# Choice of biaxial strain in the (111) plane for a target density of LiPb2IO6 (Fm-3m)

The aim is to find the biaxial strain in the (111) plane at which the density of LiPb2IO6 (Fm-3m) reaches 7.938 g/cm³, within 0.030 g/cm³. Calculations with PBE in VASP 6.6.1 are used. Only the settings -3, -1.5, 0, +1.5 and +3 % are accessible to the calculations.

At 0 %, the first run yields 8.110 g/cm³.

Because stretching a crystal usually lowers its density, a value that is too high points to the next setting, +3 %. It gives 7.787 g/cm³.

A linear estimate from the last two runs gives about +1.6 %. The closest setting available is +1.5 %, which yields 7.954 g/cm³.

This satisfies the target within tolerance, and the search ends.

The runs, listed in the order in which they were made:

```
strain (%)  density (g/cm³)
0                     8.110
3                     7.787
1.5                   7.954
```